At which share of Hf replaced by Zr does the bulk modulus of HfN (rock salt) come to 277.34 GPa, within 0.80 GPa? I tried to answer this with PBEsol calculations in the unnamed code. Only the following settings could be computed: 0, 25, 50, 75 and 100 %.

My first run, at 25 %, gives 281.85 GPa. Too high, but a single run does not show which way the value moves. A second run at 0 % gives 285.69 GPa. A straight line through the last two runs reaches the target at about 54 %. The nearest setting available is 50 %, and it gives 277.40 GPa. This is within the tolerance, so the search is over.